Using the unnamed code with PBE, the elastic constant C11 is calculated for candidates from 13 crystals of space group Fd-3m, one at a time, until one reaches 84.68 GPa within 9.00 GPa. Earlier calculations give the following values of volume per atom for the candidates.

| candidate | volume per atom (Å³) |
|---|---|
| SnSe2 | 28.2 |
| Ge2C | 15.1 |
| VAgO3 | 12.4 |
| SnS2 | 24.5 |
| Ge3P4 | 19.8 |
| Co | 11.5 |
| AgNbO3 | 14.5 |
| MnSe2 | 21.6 |
| La2Si2O7 | 11.6 |
| Ti2C | 13.4 |
| Ni | 11.5 |
| MnO2 | 11.2 |
| Zr3N4 | 13.7 |

For crystals of space group Fd-3m, previous results indicate that the elastic constant C11 is mostly lower where the volume per atom is larger, and the search makes use of this.

La2Si2O7 is taken first, and its elastic constant C11 is 297.77 GPa. This is too high, so a crystal with a larger volume per atom comes next: MnSe2, whose volume per atom is 21.6 Å³. It gives 51.47 GPa. Drawing a straight line through the two latest results gives a volume per atom of about 20.3 Å³. Ge3P4, with 19.8 Å³, is the nearest of those remaining and gives 81.02 GPa. This meets the target of 84.68 GPa to within tolerance, and the search among the crystals ends.